## Biaxial strain in the (110) plane needed for a target density of KZnF3 (cubic perovskite)

This search varies the biaxial strain in the (110) plane for KZnF3 (cubic perovskite). The target density is 3.888 g/cm³, within 0.008 g/cm³. Each run is a calculation with PBEsol in SIESTA 5.4.2. Calculations can be done at -1.2, 0, +1.2 and +2.4 % and at no other setting.

Start at 0 %. The run gives 4.004 g/cm³. Result so far: too high. From physics, stretching a crystal usually lowers its density. The search therefore continues with +2.4 %, which gives 3.891 g/cm³. The result is close enough to the target. No further run is needed.